This section seeks the biaxial strain in the (10-10) plane at which InAgPCl (P3m1) attains a volume per atom of 27.94 Å³, to within 0.10 Å³, using PBE as implemented in VASP. Calculations are available only at 0, +1.5, +3 and +4.5 %, so the answer can be given only in terms of these settings.

The first setting tried is 0 %, which gives 27.20 Å³.

It is established that stretching a crystal usually gives it more volume. As the value found up to this point is too low, the search continued at +3 %, where the calculation gave 28.25 Å³.

Drawing a straight line through the two most recent runs places the target at roughly +2.1 %, so the next run is made at the nearest available setting, +1.5 %, and gives 27.69 Å³.

At this point the search stops without success. The results for +1.5 % and +3 % enclose the target of 27.94 Å³, yet these neighbouring settings both miss the tolerance. Of the two, +1.5 % comes closest with 27.69 Å³, and a linear estimate between them puts the target at approximately +2.2 %.